**Searching crystals that contain hafnium for a given maximum zone-centre phonon frequency without LO shift**

Here the aim is to find, among 10 crystals that contain hafnium, one with a maximum zone-centre phonon frequency without LO shift of 711.9 cm⁻¹, within 10.0 cm⁻¹. The calculations use SevenNet-l3i5 in SevenNet and cover one candidate at a time.

The mean atomic mass is already known for all candidates. It is given in the table below.

```
candidate,mean atomic mass (u)
HfV2C3 (C2/m),52.7
ZrHf4CN4 (R3m),87.3
Ca2HfTeO6 (C2/m),48.2
HfSi2C3 (P3m1),45.1
MgHf2O5 (Cmcm),57.7
HfSn3S8 (I-42m),65.9
Zr2HfMoN4 (Pmm2),64.1
NaScHf2O6 (I-42m),52.1
ZrHfPb2O6 (Fm-3m),78.0
Ba3HfNb2O9 (P4/mmm),61.4
```

For crystals that contain hafnium, a higher mean atomic mass mostly goes with a lower maximum zone-centre phonon frequency without LO shift. The search uses this as a guide.

The first calculation is for HfSn3S8. Its maximum zone-centre phonon frequency without LO shift is 360.4 cm⁻¹. Since this is too low, HfSi2C3 is chosen next. Its mean atomic mass, 45.1 u, is lower. It gives 914.7 cm⁻¹. On a straight line through the last two points, the target lies at a mean atomic mass of about 52.7 u. HfV2C3, with 52.7 u, is nearest among those left. Its result is 726.1 cm⁻¹. The result is too high. The next candidate is MgHf2O5, with a higher mean atomic mass of 57.7 u. It gives 707.3 cm⁻¹. This crystal is the one sought. The search took four runs.